I looked for the biaxial strain in the (0001) plane at which Sr2CaO3 (P-3m1) has a mean nearest-neighbour distance of 2.5194 Å, allowing 0.0030 Å either way, and used SevenNet-0 in SevenNet for every run. The settings are limited to -2.4, -1.2, 0, +1.2 and +2.4 %, so any run has to use one of them.

The search began at 0 %, with a result of 2.5278 Å. The value so far is too high. Since stretching a crystal usually moves its atoms apart, I moved to -1.2 %, which gave 2.5135 Å. This search ended without a match. -1.2 % and 0 % are next to each other among the available settings, and their results enclose 2.5194 Å, yet both fall outside the tolerance. I record -1.2 % as the closest, with 2.5135 Å. Interpolating linearly between them puts the target at about -0.7 %.